Goal: a band gap of 3.987 eV, within 0.090 eV, among 10 crystals of space group R-3. Candidates are calculated singly with PBEsol in GPAW 26.7.0.

From earlier calculations, the candidates have the following formation energies:

\begin{tabular}{lr}
\hline
candidate & formation energy (eV/atom) \\
\hline
ZrWH2O6 & -1.986 \\
IrRu3Se8 & -0.453 \\
Ba2Hf7O16 & -3.462 \\
Ca3WO6 & -2.891 \\
Ba3WO6 & -2.686 \\
CaMgGe2O6 & -2.290 \\
Mg3WO6 & -2.570 \\
Sr3WO6 & -2.802 \\
In6MoO12 & -1.696 \\
Ti3SnO8 & -2.587 \\
\hline
\end{tabular}

For crystals of space group R-3, earlier results link formation energy and band gap: where the formation energy is higher, the band gap is mostly smaller. This trend guides the choice.

For the first candidate, Ti3SnO8, the result is 1.709 eV. Too low, so we move to a lower formation energy. For Ba2Hf7O16, with -3.462 eV/atom, the result is 4.011 eV. The match is within the tolerance, so the search over crystals is complete.